For Zr (fcc), the aim is a mean nearest-neighbour distance of 3.01 Å, within 0.01 Å, by adjusting the share of Zr replaced by Ti. Each run is calculated with PBEsol in CP2K. Calculations are available only at 0, 25, 50, 75 and 100 %.

The first run, at 100 %, gives 2.87 Å. The first run, at the extreme end of the available settings, gives a value below the target, so only the settings on one side remain. The next is 75 %, which gives 2.95 Å. By a linear estimate from the last two runs, the target lies at about 56 %. The nearest setting, 50 %, yields 3.01 Å. This falls within the tolerance, which concludes the search.